Goal: a lattice parameter a of 4.0424 Å (within 0.0030 Å) for AlGa2SbAs2 (P3m1), to be reached by adjusting the share of Ga replaced by Zn. All runs used PET-OMAD-S+D3(BJ) in UPET. Runs were possible only at 0, 5.56, 12.5 and 25 %.

Started at 5.56 %. Result: 4.0513 Å.

Too high. With only one point the direction was not known, so a second run followed at 12.5 %, giving 4.0353 Å.

The search ended without a match. The target, 4.0424 Å, lay between the results for 5.56 % and 12.5 %, two neighbouring settings, yet both missed it by more than the tolerance. 12.5 % came closest at 4.0353 Å. Linear interpolation put the target at roughly 9.4 %.